For Zn3Hg2Te5 (I-4m2), the aim is to find the biaxial strain in the (001) plane at which the density becomes 6.487 g/cm³, within 0.020 g/cm³. This was done with r2SCAN, using VASP. I should say that runs are possible at -3, -1.5, 0, +1.5 and +3 % and at nothing in between.

The first setting tried was 0 %, and it gave 6.570 g/cm³.

Up to now the value is too high. It is known that stretching a crystal usually lowers its density. Following that, the search moves on to +3 %, where the result is 6.431 g/cm³.

A linear estimate from the last two runs gives about +1.8 %. The next run was therefore at +1.5 %, the nearest available setting, with a result of 6.497 g/cm³.

This result is close enough to 6.487 g/cm³, so no further runs are needed. The search took three runs in total.

I have collected all of these runs in the table below, kept in the order in which they were made.

| strain (%) | density (g/cm³) |
|---|---|
| 0 | 6.570 |
| 3 | 6.431 |
| 1.5 | 6.497 |